To find the share of Co replaced by Ir that brings the Young's modulus of CoSn (P6/mmm) to 213.3 GPa (tolerance 0.8 GPa), we ran a series of r2SCAN calculations in the unnamed plane-wave code. Within this study, runs can be made at 0, 33.3, 66.7 and 100 % and at no other setting.

The first run, at 33.3 %, gives 206.8 GPa. The value falls short of the target, and with a single run the direction is unknown. At 66.7 %, a second calculation gives 213.2 GPa. The result agrees with the target of 213.3 GPa within the tolerance, so the search stopped here.